Among 12 crystals that contain carbon, a crystal is sought whose band gap equals 1.349 eV, within 0.200 eV. Each candidate is calculated in turn with HSE06 in the unnamed plane-wave code. The calculations start from structures previously relaxed with PBEsol. Listed below is the mean atomic mass of each candidate, known before the search.

```
candidate,mean atomic mass (u)
Zr3SnC4 (P-43m),55.1
Si3CO8 (R3m),18.7
TiC3O8 (C2),17.7
Cu2SeC2SN2 (Pm),36.3
ZrSnC2 (P-4m2),58.5
SiC (zinc blende),20.0
TiTaNbC3 (Imm2),59.6
HfSi3C4 (P3m1),38.8
HfSi4CN8 (Pm),29.6
FeCoTeC (Pmn2_1),63.6
LuRh3C (Pm-3m),99.1
Mn4Co4CO (P4/mmm),48.3
```

Guided by earlier results for crystals that contain carbon, in which a higher mean atomic mass mostly came with a smaller band gap, the search picks its candidates accordingly.

Calculation begins with Si3CO8, which gives 6.915 eV. The value is above the target. Moving to a higher mean atomic mass, the search turns to FeCoTeC (63.6 u), which gives 0.000 eV. According to a linear estimate from the last two results, the target corresponds to a mean atomic mass of about 54.8 u. The nearest remaining candidate is Zr3SnC4, at 55.1 u, which yields 1.266 eV. That crystal meets the target of 1.349 eV, and the search stops here.